Calculations with MACE-MPA-0 (MACE 0.3.16) were used to establish which biaxial strain in the (001) plane brings the volume per atom of CdTe (rock salt) to 28.51 Å³, with a tolerance of 0.07 Å³. At -4.5, -3, -1.5 and 0 %, and at no other setting, runs could be performed.

The search begins at −3 %, where the result is 27.97 Å³.
It is known that stretching a crystal usually gives it more volume. With the current value too low, 0 % is chosen next and yields 28.99 Å³.
Joining the last two runs by a straight line gives an estimate of about −1.4 %, and the closest setting that can be used, −1.5 %, gives 28.47 Å³.
That is close enough to 28.51 Å³, and the search concludes after three runs.